The aim of this search is a density of 4.508 g/cm³ within 0.060 g/cm³ among 13 crystals of space group C2. The density of each candidate was calculated individually with r2SCAN in the unnamed plane-wave code.

For all candidates, the mean atomic mass is known beforehand. The values are listed below.

| candidate | mean atomic mass (u) |
|---|---|
| Li4ZrCO6 | 19 |
| TiZnCu2Se2S2 | 58 |
| Zn6TeS5 | 57 |
| NaLi3Nb4O12 | 30 |
| InPSe2S2 | 61 |
| Si5Ge7 | 54 |
| Ge3SnSe8 | 81 |
| Si2GeO6 | 25 |
| GaPSe2S2 | 54 |
| AlPSe2S2 | 47 |
| Cd3Cu2Sn3O8 | 59 |
| Al2In2S5O | 46 |
| Cd2Si2AsP3 | 56 |

Earlier results for crystals of space group C2 show that those with a higher mean atomic mass mostly have a higher density. I used this to guide the choice of the next candidate.

The density of Al2In2S5O, the first candidate, is 4.257 g/cm³. Since the result falls short of the target, the next candidate has a higher mean atomic mass. I took Si5Ge7 (54 u) and obtained 4.163 g/cm³. Contrary to expectation, Si5Ge7 ends up further from the target, a reminder that the mean atomic mass is not all that counts. I continued from this point. To raise the result, I turned to Cd3Cu2Sn3O8, which has a higher mean atomic mass of 59 u. Its result is 6.712 g/cm³. The value is above the target. Moving to a lower mean atomic mass, I calculated Cd2Si2AsP3, whose mean atomic mass is 56 u, and found 4.258 g/cm³. To raise the result, I turned to TiZnCu2Se2S2, which has a higher mean atomic mass of 58 u. Its result is 4.724 g/cm³. Because this is too high, I picked Zn6TeS5 next, with a lower mean atomic mass (57 u). The calculation yields 4.503 g/cm³. This crystal is therefore the one I was looking for.